Here the biaxial strain in the (001) plane is varied until the calculated maximum zone-centre phonon frequency without LO shift of TlSbO2 (P4mm) lies within 3.00 cm⁻¹ of 449.64 cm⁻¹. All runs use PBE+D3(BJ) in VASP 6.6.1. The available settings are -2.25, -1.5, -0.75 and 0 %, and runs at any other setting are not possible.

The initial run is made at -2.25 % and returns 503.36 cm⁻¹. With the starting setting at the edge of what is available and its result above the target, the search can only proceed in one direction. It moves to -0.75 %, where the calculation returns 467.17 cm⁻¹. From the last two points, a linear estimate places the target at roughly -0.02 %. The run at 0 %, the closest setting on offer, returns 448.87 cm⁻¹. Since the result falls inside the tolerance, the search is complete after three runs.